**Worked example: choosing from crystals that contain cerium by bulk modulus**

The task is to find, among 12 crystals that contain cerium, a crystal whose bulk modulus is 110.3 GPa within 2.0 GPa. Each candidate is calculated in turn with PET-OMat-S, using UPET 0.3.1. Earlier calculations have provided the volume per atom for every candidate. These are collected in the following table.

| candidate | volume per atom (Å³) |
|---|---|
| CeFeRuP2 (I-4m2) | 15.438 |
| CeFeCoP2 (I-4m2) | 14.931 |
| LaCeH6 (R-3m) | 10.502 |
| Ce2GaSb4As (I4mm) | 25.011 |
| CePt (CsCl type) | 22.812 |
| LaCeAl2Si2 (Imm2) | 22.202 |
| LaCeAl2Sn2 (P-6m2) | 26.192 |
| CeFeIrP2 (I-4m2) | 15.521 |
| LaCeFe2Ge2 (P4mm) | 20.149 |
| Ba2CeCrS6 (P4/mmm) | 26.178 |
| LiCe2ZnIn2 (P-6m2) | 23.657 |
| Ce2Al2SiGe (Imm2) | 21.814 |

Earlier results for crystals that contain cerium show that those with a larger volume per atom mostly have a lower bulk modulus. We use this to guide the choice.

Take Ce2GaSb4As first. Its calculated bulk modulus is 60.9 GPa. To bring the value up, we move to CeFeCoP2, whose volume per atom of 14.931 Å³ is smaller. Its result is 111.4 GPa. This is the crystal we were looking for, so the search ends here.